Picking a crystal by volume per atom among crystals of space group P4/mmm

We search 9 crystals of space group P4/mmm for a volume per atom of 5.55 Å³, within 0.80 Å³, using PBE calculations in the unnamed plane-wave code, one candidate after another. Below, the known mean atomic mass of each candidate is listed:

```
candidate  mean atomic mass (u)
MoGe5                     76.52
FeH2O                     18.46
Cu5SnO2                   58.55
HfMoC2                    74.62
Ti6Ge                     51.40
CuH3                      16.64
Pt3Se2                   148.64
ZrSnTe4                  120.06
SrTi                      67.74
```

The choice is guided by earlier results for crystals of space group P4/mmm, where a larger volume per atom is mostly found together with a higher mean atomic mass.

Starting with Ti6Ge, the result is 18.70 Å³. That is too high, so the next candidate should have a lower mean atomic mass: CuH3, with 16.64 u. It gives 5.32 Å³. Since the result lies within the tolerance, the search is over and this crystal is the one sought.